We want to find the pressure at which Ge2Se6C (C222) has a mean nearest-neighbour distance of 2.176 Å, within 0.002 Å. The runs are done with LDA, using SIESTA 5.4.2. We should keep in mind that runs can only be made at the following settings: 0, 1.5, 3 and 4.5 GPa.

The first calculation is done at 0 GPa. It gives 2.191 Å. The value so far is too high. Since pressure usually brings the atoms closer together, the next setting should lie on the side this indicates, and so we take 1.5 GPa, which gives 2.177 Å. This result is within the tolerance, so the search is finished.